Search among crystals of four elements for a wanted band gap

Using Quantum ESPRESSO 7.5 with AM05, the band gap was computed candidate by candidate to find which of 11 crystals of four elements comes to 0.78 eV within 0.06 eV. All crystal structures were relaxed beforehand with PBE.

Below, the candidates are listed together with their mean atomic mass, which is known beforehand.

```
candidate     structure  mean atomic mass (u)
La2SnPbO6          I4/m                    70
NaZr2BiO6         Fm-3m                    51
Li2MnMo3O8       P6_3mc                    35
InCuSn2O6            R3                    51
ZrHfNi2Sn2          R3m                   104
La2Pd3IrPb4        P4mm                   162
Ba2BiSbS6          C2/m                    80
LaLuAl2O6         P-3m1                    46
TiTa3VC5           I4mm                    70
GaInSbAs     I2_12_12_1                    95
MgZn2CdS4          P3m1                    49
```

Earlier results for crystals of four elements show that those with a higher mean atomic mass mostly have a smaller band gap. This trend guided the choice of candidates.

Calculation starts with Ba2BiSbS6, which gives 0.00 eV.

Since the value falls short, a candidate with a lower mean atomic mass comes next. That is NaZr2BiO6 (51 u), which gives 0.82 eV.

This crystal is therefore the one sought, and the search ends here.